We sought the strain along [0001] under uniaxial stress at which the band gap of InAlN2 (P3m1) reaches 0.85 eV, within 0.01 eV, using PBE calculations in SIESTA 5.4.2. Only the settings 0, +0.5, +1 and +1.5 % can be computed.

The starting point was +1 %, which gave 0.81 eV. The result fell short of the target. A second run at 0 % was needed to see which way to move, and it gave 0.90 eV. From the last two runs, a linear estimate puts the target at about +0.56 %. The run at the nearest setting, +0.5 %, yielded 0.86 eV. The run at +0.5 % gave 0.86 eV, which meets the target of 0.85 eV. The search took three runs.